WSe2 (P6_3/mmc): in-plane stress against biaxial strain in the (0001) plane

WSe2 (P6_3/mmc): vary biaxial strain in the (0001) plane until the in-plane stress is 4.6 GPa (tolerance 0.5 GPa). Calculated with PBE+D3(BJ) using GPAW 26.7.0. Runs are available only at -2, -1, +1 and +2 %.

At −2 %: −5.1 GPa. +1 % was chosen next because more stretching needs more tensile stress and the value so far is too low. It gives 2.3 GPa.

Estimate by straight line: +1.9 %. Next run at +2 %: 4.4 GPa. The result is close enough to 4.6 GPa. Search ends.